Here we search for the pressure that gives Nb2AlC (P6_3/mmc) a lattice parameter a of 3.040 Å, to within 0.003 Å. The calculations are done with PET-MAD-S 1.6, using UPET. The settings available to us are limited to 0, 3, 6 and 12 GPa, so the search has to stay within these values.

Our first calculation is at 0 GPa, and the result is 3.104 Å.

The value so far is too high. We know that pressure usually shortens the lattice parameters, so the next setting should lie on the side this points to. We try 3 GPa, which gives 3.086 Å.

The last two runs define a straight line, and that line reaches the target near 10.7 GPa. The closest setting on offer is 12 GPa. It gives 3.039 Å.

That result lies within the tolerance, and we can stop here. The search took three runs.